To find a crystal among 16 crystals that contain niobium whose density of states near the Fermi level equals 0.55 states/eV per atom within 0.04 states/eV per atom, we calculated the density of states near the Fermi level candidate by candidate using LDA in Quantum ESPRESSO 7.5. The candidates and their volume per atom, taken from earlier calculations, are summarised in the following table.

| candidate | volume per atom (Å³) |
|---|---|
| Ca2TiNbO6 (P4/mmm) | 11.740 |
| NbAlN2 (P-3m1) | 9.379 |
| TaNb (Cmmm) | 17.164 |
| Ti3NbC4 (P-43m) | 12.799 |
| NbN (wurtzite) | 12.649 |
| TaNbSi2 (Pmmm) | 15.106 |
| Li2NbOsO6 (R3) | 10.001 |
| Nb2W (I4/mmm) | 16.465 |
| NbO2 (P4_2/mnm) | 11.443 |
| NbRuSi (half-Heusler) | 16.426 |
| Nb3Ir (Pm-3n) | 16.383 |
| NbWO4 (Cmmm) | 11.113 |
| NbP (WC type) | 15.343 |
| TaNbSi (P3m1) | 16.815 |
| NbSi (Cmcm) | 14.847 |
| NbP (rock salt) | 15.556 |

Earlier results for crystals that contain niobium show that those with a larger volume per atom mostly also have a higher density of states near the Fermi level, and this trend guided the choice among the candidates.

The search started with NbRuSi, whose density of states near the Fermi level comes out as 1.18 states/eV per atom. As the value lies above the target, the search continued with NbO2, which has a smaller volume per atom of 11.443 Å³ and gives 0.50 states/eV per atom. A straight line through the last two results puts the target at a volume per atom of about 11.809 Å³. Of those left, Ca2TiNbO6 comes nearest (11.740 Å³), and it gives 0.18 states/eV per atom. Contrary to the rule of thumb, the result for Ca2TiNbO6 moved away from the target, indicating that the volume per atom is not the sole factor, and the search continued with the remaining candidates. As the value lies below the target, the search continued with NbSi, which has a larger volume per atom of 14.847 Å³ and gives 0.55 states/eV per atom. Its value matches the target of 0.55 states/eV per atom within the tolerance, so this is the crystal that was sought.